Among 10 crystals that contain germanium, you look for a maximum zone-centre phonon frequency without LO shift of 268 cm⁻¹, with a tolerance of 30 cm⁻¹. The calculations run one by one in MACE with MACE-MPA-0.

For each candidate we already know the volume per atom from previous calculations, as the table shows.

\begin{tabular}{lrr}
\hline
candidate & structure & volume per atom (Å³) \\
\hline
HfNbGe2O8 & I-4m2 & 11.7 \\
HfGeSn2O8 & Pmmm & 12.0 \\
CuGe3Te4 & Cmmm & 25.5 \\
Ti4SiGe3 & Cm & 17.2 \\
Si3Ge3N8 & Cc & 11.7 \\
Cd2GeSn2O8 & C2/m & 14.3 \\
Ge3Sn5C4 & P3m1 & 19.4 \\
Ru2Si3Ge & Pn-3m & 15.8 \\
Ge3As4 & P31c & 25.3 \\
WGeO5 & Pm & 12.0 \\
\hline
\end{tabular}

Past results for crystals that contain germanium guide the search. In these crystals a larger volume per atom mostly means a lower maximum zone-centre phonon frequency without LO shift.

Ge3Sn5C4 comes first, with a maximum zone-centre phonon frequency without LO shift of 924 cm⁻¹.

That is too high, so the next candidate has a larger volume per atom: CuGe3Te4, with 25.5 Å³. It gives 163 cm⁻¹.

Joining the last two results by a straight line, you expect the target at a volume per atom of about 24.7 Å³. You pick Ge3As4, at 25.3 Å³, and get 256 cm⁻¹.

That matches the target of 268 cm⁻¹, and the search ends after three runs.